Tuning the mean nearest-neighbour distance of Na4SrTe2F2 (P4/mmm) by pressure

This memo reports a search for the pressure at which Na4SrTe2F2 (P4/mmm) has a mean nearest-neighbour distance of 2.57 Å, to within 0.01 Å. All runs use rev-vdW-DF2 in Quantum ESPRESSO. Only the following settings can be checked: 0, 1, 2 and 4 GPa.

Run 1 was made at 4 GPa and gave 2.53 Å. At this stage the value is too low. Given that pressure usually brings the atoms closer together, 2 GPa is the setting to try. It returns 2.57 Å. Since this is within tolerance, the search ends after two runs.